# Finding a crystal with a chosen maximum zone-centre phonon frequency without LO shift among crystals of space group P-4m2

This search covers 11 crystals of space group P-4m2. The goal is a maximum zone-centre phonon frequency without LO shift of 307.3 cm⁻¹, within 7.0 cm⁻¹. Candidates are calculated one at a time with PET-MAD-S 1.6+D3(BJ) in UPET 0.3.1.

The volume per atom of each candidate was calculated earlier. The next table gives these values.

```
candidate   volume per atom (Å³)
HgZnTe2                   31.205
MgHgS2                    23.937
CdHgCl4                   25.262
GaBN2                      8.293
CdHgI4                    40.314
CdHgBr4                   32.728
Zn2TeSe                   25.087
MgZnTe2                   30.396
Al2SbAs                   25.727
In3CuP2Te2                27.418
GaIn5P6                   24.399
```

We know something about crystals of space group P-4m2 from earlier results. When their volume per atom rises, their maximum zone-centre phonon frequency without LO shift mostly falls. So a candidate with a larger volume per atom likely has a lower maximum zone-centre phonon frequency without LO shift.

1. First comes Al2SbAs. The calculated maximum zone-centre phonon frequency without LO shift is 362.8 cm⁻¹.
2. The last result is too high. We therefore try In3CuP2Te2, whose volume per atom of 27.418 Å³ is larger. This gives 309.8 cm⁻¹.

The value agrees with 307.3 cm⁻¹ within the tolerance. So this crystal is the one we wanted.